Which of 10 crystals that contain lead has a mean nearest-neighbour distance of 2.91 Å, within 0.04 Å? The mean nearest-neighbour distance is calculated for one candidate at a time with SevenNet-0+D3(BJ) in SevenNet. The candidates are listed below together with their mean atomic mass, which does not need to be calculated.

```
candidate                  mean atomic mass (u)
PbTiO3 (Amm2)                             60.61
CsPbI3 (cubic perovskite)                144.16
CaTi2PbO6 (Pmm2)                          43.90
CsPbBr3 (Pnma)                           115.96
NbAlPb2O6 (I4mm)                          63.03
BaTi2PbO6 (I4mm)                          53.63
Zn2PbO4 (spinel)                          57.42
ZrTiPb2O6 (P2_1/c)                        64.95
ZrSnPb2O6 (Cm)                            72.03
HfTiPb2O6 (Pmm2)                          73.68
```

Earlier results for crystals that contain lead show that those with a higher mean atomic mass mostly have a larger mean nearest-neighbour distance. The next candidate is chosen with this in mind.

The first crystal to be calculated is BaTi2PbO6, and the result is 2.05 Å.

To bring the value up, the next candidate should have a higher mean atomic mass. The choice is CsPbBr3, at 115.96 u, which gives 3.11 Å.

To bring the value down, the next candidate should have a lower mean atomic mass. The choice is HfTiPb2O6, at 73.68 u, which gives 2.05 Å.

The search over three runs did not find the crystal it was looking for. Based on the guiding rule and the values obtained, its mean atomic mass should lie between 73.68 u and 115.96 u. No untried candidate falls in this window. The value closest to the aim was 3.11 Å, for CsPbBr3.